Exercise: at which biaxial strain in the (001) plane does the in-plane stress of Ba2SrSn3O9 (P4/mmm) reach 7.507 GPa, within 0.900 GPa? We answer this with calculations using rigid-ion Morse in LAMMPS 22 Jul 2025. Only the following settings can be computed: -3, -1.5, +1.5 and +3 %.

The first run is at -1.5 %. It gives -4.959 GPa. The value so far is too low. We know that more stretching needs more tensile stress. So the next setting is +3 %, on the side this points to. It gives 7.711 GPa. The result lies within the tolerance. We are done after two runs. Between the runs, interpolation puts the exact value of 7.507 GPa at about +2.93 %.